The question here is at which pressure the lattice parameter a of ZrTi2Pb3O9 (Cmmm) reaches 5.595 Å, within 0.004 Å. Calculations with PBEsol in the unnamed code are used to answer it. Calculations are available only at the following settings: 0, 2.5, 5 and 7.5 GPa.

The first run, at 0 GPa, gives 5.649 Å. The value so far is too high. Since pressure usually shortens the lattice parameters, the next setting to try is 5 GPa, which gives 5.595 Å. The result lies within the tolerance of the target value, so no further runs are needed.